Goal: find the strain along [001] under uniaxial stress at which the volume per atom of BaSnO3 (cubic perovskite) reaches 13.958 Å³, within 0.008 Å³. Calculations with PBEsol in VASP 6.6.1 answer this. Runs are possible only at -1, -0.5, 0, +0.5 and +1 %.

At 0 % the result is 14.036 Å³. Stretching a crystal usually gives it more volume. With the current value too high, that points to -0.5 %, which gives 13.998 Å³. A straight line through the last two runs reaches the target at about -1.03 %. The nearest available setting is -1 %, which gives 13.961 Å³. Close enough to 13.958 Å³, and the search stops here.